# Search for a target Debye temperature among crystals that contain tellurium

We search 9 crystals that contain tellurium for a Debye temperature of 243 K, within 3 K, calculating one candidate at a time with rVV10 in the unnamed code.

The following table gives each candidate with its volume per atom, taken from earlier calculations.

```
candidate   structure  volume per atom (Å³)
MoTe2            Pa-3                  26.7
WTe2             Pa-3                  25.9
TeSe               C2                  31.0
PbAs2Te2S2       R-3m                  27.0
As4Te4SeS        P2/m                  27.4
HfPdTe4          P2/m                  29.3
GeTe              R3m                  29.4
CdTe        rock salt                  29.2
PdTe2            Pa-3                  25.9
```

The choice is guided by earlier results for crystals that contain tellurium, in which a larger volume per atom mostly coincides with a lower Debye temperature.

1. Starting with As4Te4SeS, the result is 220 K.
2. The result falls short of the target. The next candidate therefore has a smaller volume per atom: WTe2 (25.9 Å³), which gives 242 K.

This crystal satisfies the tolerance and is the one looked for, and the search concludes after two runs.